The task is to find the strain along [0001] under uniaxial stress at which GaCuO2 (R-3m) has a birefringence of -0.300, within 0.001, using r2SCAN in the unnamed plane-wave code. Calculations are available only at -0.8, 0, +0.8 and +1.6 %.

Starting at 0 %, the value is -0.308. This is too low, and one run does not show which way to go, so a second run follows at -0.8 %. It gives -0.315. A straight line through the last two runs reaches the target at about +0.91 %. The nearest available setting, +0.8 %, gives -0.301. That lies close enough to the target of -0.300, and the search stops here.